At what biaxial strain in the (001) plane does the density of Al2InAs2P (I-4m2) come to 4.00 g/cm³, within 0.01 g/cm³? Calculations with PET-OMat-S in UPET provide the answer. I could run the calculations only at the following settings: -0.75, 0, +0.75 and +1.5 %.

I began at 0 %, which gave 3.97 g/cm³.

The last result was too low, and because stretching a crystal usually lowers its density, the following run used -0.75 %. It returned 4.00 g/cm³.

This falls within the tolerance, and the search was complete.